**Biaxial strain in the (001) plane needed for a given volume per atom of BaNi2P2 (I4/mmm)**

This search looks for the biaxial strain in the (001) plane at which BaNi2P2 (I4/mmm) has a volume per atom of 18.76 Å³, within 0.03 Å³. Each run uses PET-OMat-S in UPET 0.3.1. Runs are available only at -2, -1, 0, +1 and +2 %.

The search starts at +2 %. The result is 18.87 Å³.

So far the result is too high. Because stretching a crystal usually gives it more volume, the search moved to +1 %. That run gave 18.76 Å³.

This is within the tolerance of the target, so the search stops.